# Search for the pressure that gives Zn3Cd2SeS4 (R3m) a target lattice parameter a

At which pressure does the lattice parameter a of Zn3Cd2SeS4 (R3m) come to 3.920 Å, within 0.002 Å? Calculations with PBEsol, run in VASP 6.6.1, are used to answer this. Only the settings 0, 0.5, 1 and 1.5 GPa can be used for runs.

A first run at 0 GPa gives 3.950 Å. So far the result is too high. It is known that pressure usually shortens the lattice parameters. The next setting was therefore 0.5 GPa, which gave 3.940 Å. A straight line through the last two runs reaches the target at about 1.50 GPa. The nearest available setting, 1.5 GPa, gives 3.920 Å. The target is reached within the tolerance, and the search is stopped.